At which number of layers does the effective electron mass of CuI (P4/nmm) reach 0.263 mₑ, within 0.006 mₑ? We answer this with LDA calculations in SIESTA 5.4.2. All calculations use structures relaxed beforehand with r2SCAN+D3(BJ). For this question, the workflow performs runs at 1, 2, 3 and 5 layers and at no intermediate setting.

A first run at 1 layer returns 0.334 mₑ. An extreme setting gives the first value, and that value is too high. The search therefore continues on the one remaining side with 3 layers, which returns 0.238 mₑ. The next run goes to 2 layers, inside the interval from 1 layer to 3 layers that contains the target. It returns 0.266 mₑ. This lies within the tolerance of the target, so the search ends here.